You wanted to know at which pressure YbWSnO6 (P4mm) has a mean nearest-neighbour distance of 1.969 Å, to within 0.001 Å. I ran LDA in the unnamed code at several settings to find out. Keep in mind that the calculations can only be done at 0, 3, 6 and 9 GPa.

I started at 0 GPa, which gave 1.977 Å.

With the current value too high, and given that pressure usually brings the atoms closer together, the sensible next step was 3 GPa. It produced 1.969 Å. That was close enough, so the search ended after two runs.